We have 12 crystals of space group P6_3/mmc. We want one with a maximum zone-centre phonon frequency without LO shift of 502 cm⁻¹, give or take 20 cm⁻¹. Each candidate is calculated separately with MACE-MPA-0 in MACE. The mean atomic mass is available for all candidates. Here are the values:

```
candidate,mean atomic mass (u)
ScInO3,41.55
Cd2Bi,144.60
Nb2PC,57.20
Nb2AsC,68.19
Re2Si,133.50
GaRu2,90.62
KLiTe2,75.31
NbPt3,169.54
ZrP,61.10
YTaN2,74.47
MnBeN2,22.99
Nb2SbC,79.90
```

Among crystals of space group P6_3/mmc, earlier results link the two properties. A higher mean atomic mass mostly comes with a lower maximum zone-centre phonon frequency without LO shift. That guides the next choice.

We calculate MnBeN2 first and get 638 cm⁻¹.

Above target. We go to Nb2PC, with its higher mean atomic mass of 57.20 u, and get 530 cm⁻¹.

Fit a line through the two latest results. It suggests a mean atomic mass of roughly 66.07 u. Among the rest, Nb2AsC is closest with 68.19 u. That gives 506 cm⁻¹.

This meets 502 cm⁻¹ within the tolerance. So the search has found its crystal.